I sought the biaxial strain in the (001) plane at which the mean nearest-neighbour distance of Sb2SeSI2 (Pmn2_1) comes to 2.745 Å with a tolerance of 0.001 Å, running PET-MAD-S 1.6+D3(BJ) calculations in UPET at several settings. Calculations are available only at the following settings: -3, -2, -1 and 0 %.

The first run, at 0 %, gives 2.740 Å. I began at one end of the range of settings, and the result there was too low. All remaining candidates lie on the opposite side, so the second run uses -1 %. It gives 2.742 Å. Since the last change brought the value closer but not close enough, I went further, to -2 %, where the result is 2.745 Å. That is close enough to 2.745 Å, and the search is complete.